**The volume per atom of Rb2SnCl6 (Fm-3m) as a function of the pressure**

The task is to find the pressure that brings the volume per atom of Rb2SnCl6 (Fm-3m) to 26.4 Å³, within 0.1 Å³. Each run is a calculation with r2SCAN in GPAW. Only the settings 0, 0.5, 1, 1.5 and 2 GPa can be computed. Values between them are not available.

A first calculation at 0 GPa yields 29.0 Å³.

The current value is too high. We recall that pressure lowers the volume per atom. This points to 1 GPa as the next setting, and the calculation gives 27.4 Å³.

On a linear estimate, the target lies at about 1.62 GPa. The nearest setting we can use is 1.5 GPa. There the value is 26.9 Å³.

A straight line through the last two runs reaches the target at about 2.00 GPa. The nearest available setting is 2 GPa. It gives 26.3 Å³.

The result is close enough to 26.4 Å³. The search is complete after four runs.